# Searching among crystals of space group P-6m2 that contain tellurium for a chosen formation energy

The task is to pick out, from 13 crystals of space group P-6m2 that contain tellurium, one that has a formation energy of -0.258 eV/atom within 0.020 eV/atom. We calculate the formation energy for a single candidate at a time with rVV10, run in VASP 6.6.1. To guide the search, we use the mean atomic mass, which is already known for every candidate and is listed in the following table.

```
candidate   mean atomic mass (u)
TaCrTe2Se2                   108
TaCoTe2Se2                   109
TiWTe2S2                      92
TiMoTe4                      109
ZrWTe2S2                      99
W3MoTe8                      139
NbWMo2Te8                    124
TiMo3Te8                     113
TaWTe4                       146
TaFeTe2Se2                   108
Zr3WTe8                      123
MoSnTe4                      121
ZrMoTe4                      116
```

To choose among the candidates, we rely on earlier results for crystals of space group P-6m2 that contain tellurium. In those, a higher mean atomic mass has mostly been accompanied by a higher formation energy.

We begin with W3MoTe8, whose formation energy comes out as -0.016 eV/atom. The result is too high. Following our rule, we turn to MoSnTe4, which has a lower mean atomic mass of 121 u, and obtain -0.013 eV/atom. With MoSnTe4, the value went the wrong way, so the mean atomic mass cannot be the only thing that counts. The search goes on. To bring the value down toward the target, we pick a crystal with a lower mean atomic mass, namely ZrWTe2S2 with 99 u. It yields -0.604 eV/atom. A linear estimate from the last two results gives a mean atomic mass of about 112 u. The closest remaining candidate is TiMo3Te8, at 113 u. The result is -0.251 eV/atom. So this is the crystal we were looking for, with a result close enough to -0.258 eV/atom. The search took four runs.